# Searching crystals of space group I4_1md for a chosen lattice parameter c

We have 9 crystals of space group I4_1md. We want one with a lattice parameter c of 5.9138 Å, give or take 0.0200 Å. Each candidate is calculated separately with rigid-ion Morse in LAMMPS. We already know the mean atomic mass of each candidate. They are shown in the table below.

```json
[
  {"candidate": "ZrSnO4", "mean atomic mass (u)": 45.7},
  {"candidate": "TiSnO4", "mean atomic mass (u)": 38.4},
  {"candidate": "SiGeO4", "mean atomic mass (u)": 27.5},
  {"candidate": "ZrSiO4", "mean atomic mass (u)": 30.6},
  {"candidate": "SnSiO4", "mean atomic mass (u)": 35.1},
  {"candidate": "TiSiO4", "mean atomic mass (u)": 23.3},
  {"candidate": "TiGeO4", "mean atomic mass (u)": 30.7},
  {"candidate": "GeSnO4", "mean atomic mass (u)": 42.6},
  {"candidate": "ZrTiO4", "mean atomic mass (u)": 33.8}
]
```

We can use earlier results for crystals of space group I4_1md. In these, a higher mean atomic mass usually comes with a larger lattice parameter c. So the mean atomic mass helps us choose.

We start with TiSiO4. The calculation gives 5.7460 Å.

The result is below what we want. We turn to SiGeO4, which has a higher mean atomic mass of 27.5 u. Its calculation gives 5.6226 Å.

This step did not help. The result for SiGeO4 went the wrong way. The mean atomic mass is only a rough guide. So we keep searching. Being below the target, the result points toward a higher mean atomic mass, so we calculate SnSiO4 (35.1 u) and find 5.9276 Å.

This crystal fits. The search is over.